For SiGe (Pmma), the question is which thickness of a hydrogen-capped film with (100) faces yields an ionisation energy of 4.57 eV within 0.02 eV. Calculations with PBEsol, carried out in GPAW, provide the answer. It should be kept in mind that the calculations were restricted to 3.9, 5.9, 7.9 and 9.8 Å.

We begin at 5.9 Å, where the calculation yields 4.69 eV. As the result is too high and the direction of change is not yet known, a second calculation at 3.9 Å follows, giving 4.98 eV. The last step went the wrong way, so the next run is on the other side, at 9.8 Å. It gives 4.50 eV. Since the results at 5.9 Å and 9.8 Å bracket the target, we try 7.9 Å, which lies between them, and obtain 4.57 eV. With 4.57 eV at 7.9 Å, the target is met, and the search is complete after four runs.